Problem: find a crystal among 10 films that contain barium with a work function of 3.94 eV, within 0.06 eV. Method: calculate the work function with PBE in VASP, candidate by candidate.

We begin from earlier calculations, which give the following mean nearest-neighbour distance for the candidates.

```
candidate         crystal structure                     film  mean nearest-neighbour distance (Å)
BaRu2As2(101)                I4/mmm                   11.9 Å                                2.618
BaSi2(11-20)              CdI2 type                   10.2 Å                                2.740
Ba2Ta2S5O(10-10)                  –   12 Å, O at the surface                                2.498
Ba2AlSb(010)                      –  10 Å, Sb at the surface                                3.162
BaCaSi4(11-20)                    –   8 Å, Ba at the surface                                2.626
BaSr2LaMg4(010)                   –   8 Å, La at the surface                                3.346
BaCoCuAs2(100)                I-4m2                    6.2 Å                                2.527
BaSrMg2(010)                     Cm                    4.1 Å                                3.427
Ba4Al2SbP(010)                    –   10 Å, P at the surface                                3.039
BaCo2As2(101)                I4/mmm                   11.4 Å                                2.476
```

Among films that contain barium, a larger mean nearest-neighbour distance mostly goes with a smaller work function, according to earlier results. We use this to choose the next candidate. We begin with Ba2AlSb(010). Its work function comes out as 2.83 eV. Since the value is too low, we choose BaCo2As2(101), whose mean nearest-neighbour distance is smaller, at 2.476 Å. Its result is 3.96 eV. The search is therefore complete after two runs, and this crystal is the answer.